## Target strain normal to the plane for Si4GeSn3 (P3m1): search over the biaxial strain in the (0001) plane

The question is at which biaxial strain in the (0001) plane the strain normal to the plane of Si4GeSn3 (P3m1) reaches -0.594 %, within 0.060 %. It is answered by N12 calculations in VASP 6.6.1. Runs may be carried out at -1.6, -0.8, +0.8 and +1.6 %, and at no other settings.

At -0.8 %, a value of 0.329 % is found in the first run.

It is known that a crystal that is stretched in a plane usually gets thinner across it. With the current value too high, the search was therefore moved to +0.8 %, which gave -0.314 %.

A straight line through the last two runs reaches the target at about +1.50 %. The nearest available setting, +1.6 %, gives -0.615 %.

The target of -0.594 % is reached within the tolerance. No further settings were tried.